Using PBE in CP2K, we search for the biaxial strain in the (001) plane at which the mean nearest-neighbour distance of AlHO2 (Pmn2_1) equals 1.359 Å within 0.002 Å. At present, runs can be done only at -1.5, 0, +1.5 and +3 %.

Starting at 0 % gives 1.369 Å. It is known that stretching a crystal usually moves its atoms apart. With the value too high, the next setting is -1.5 %, and it gives 1.358 Å.

The target, 1.359 Å, is met within tolerance. Search complete. By interpolation, the value would be exactly 1.359 Å at about -1.36 %.